# Screening films with (010) faces for a given ionisation energy

We search 11 films with (010) faces for an ionisation energy of 6.720 eV, within 0.100 eV. Each candidate is calculated in turn with LDA in VASP. All structures were first relaxed with PBEsol. The calculations here used those structures.

The band gap of each candidate is known from earlier calculations. The values are listed below.

```
candidate,crystal structure,film,band gap (eV)
LiGaS2(010),Pna2_1,3.9 Å,2.99
Al4SbAs2P(010),Cm,10.2 Å,0.61
Ge3TeSeS(010),Cm,5.9 Å,0.52
TiO2(010),Pbca,13.8 Å,2.22
BiSbTe2Se(010),Cm,8.5 Å,0.39
Ge2BiSbTe5(010),Cm,12.1 Å,0.49
Ta2O5(010),Cmmm,6.5 Å,1.83
Ga2HgSe2(010),C2/m,9.3 Å,0.75
GeSnO4(010),Cmmm,6.6 Å,1.32
Al3InN4(010),Cm,8.0 Å,1.59
Hg6Te5Se(010),Cm,13.7 Å,0.17
```

Earlier results for films with (010) faces show that those with a larger band gap mostly have a higher ionisation energy. This guides the choice of candidate. We start with Ga2HgSe2(010). The calculated ionisation energy is 5.213 eV. The result is too low. We turn to a larger band gap and choose Ta2O5(010) (1.83 eV). It yields 5.943 eV. A straight line through the last two results puts the target at a band gap of about 2.98 eV. Of the crystals left, LiGaS2(010) comes nearest, with 2.99 eV. It gives 6.738 eV. This meets the target of 6.720 eV, so the search ends here.